# Which of the films that contain sulfur reaches the target ionisation energy

We ask which of 9 films that contain sulfur has an ionisation energy of 4.8 eV, within 0.1 eV, and calculate the ionisation energy one candidate at a time with LDA in GPAW.

The table below lists the mean nearest-neighbour distance of every candidate from earlier calculations.

```
candidate        crystal structure    film  mean nearest-neighbour distance (Å)
AgGaS2(110)                  I-42d   4.0 Å                                2.267
CdS(001)                 rock salt  10.8 Å                                2.617
Bi3SbTe4S2(010)                 Cm   8.4 Å                                2.707
GeS2(10-10)                 P3_221  11.5 Å                                2.212
MgS(10-10)                wurtzite  10.5 Å                                2.365
NaAlSeS(11-20)                 R3m   9.0 Å                                2.433
Zn2SeS(11-20)                 P3m1   9.6 Å                                2.293
MgSnSeS(11-20)                 R3m   5.9 Å                                2.537
SrS(001)                 rock salt  14.8 Å                                2.931
```

The choice follows a trend in earlier results for films that contain sulfur: a larger mean nearest-neighbour distance usually comes with a lower ionisation energy.

The first candidate is AgGaS2(110), and its ionisation energy comes out as 6.5 eV.

Too high. The next candidate, SrS(001), has a larger mean nearest-neighbour distance (2.931 Å) and yields 4.7 eV.

It is the crystal the search is after, so no further candidate is checked.